Search for MgZn2O3 (Cm): at what biaxial strain in the (100) plane is the volume per atom equal to 12.13 Å³, within 0.02 Å³? Each run is an r2SCAN calculation in VASP 6.6.1. Runs are available only at 0, +1.2, +2.4 and +3.6 %.

Run 1 at +2.4 % gives 12.09 Å³. Current value: too low. It is known that stretching a crystal usually gives it more volume. That points to +3.6 %, which gives 12.21 Å³. Result: no setting found. The target, 12.13 Å³, sits between the values for the neighbouring settings +2.4 % and +3.6 %. +2.4 % is nearest with 12.09 Å³. A linear estimate places 12.13 Å³ at about +2.8 %.